Calculations with MACE-MPA-0 in MACE were used to locate the biaxial strain in the (0001) plane at which the in-plane stress of ScAlGa2O6 (R3) came to -6.5 GPa, within 1.0 GPa. Only the settings -3, -1.5, +1.5 and +3 % were available for the calculations.

The first run, at +3 %, gave 11.5 GPa. It is known that more stretching needs more tensile stress. As the current value was too high, +1.5 % was tried next and yielded 6.0 GPa. A linear estimate from the last two runs placed the target near -1.9 %. The run at -1.5 %, the closest available setting, yielded -6.6 GPa. This met the target of -6.5 GPa within the tolerance, completing the search after three runs.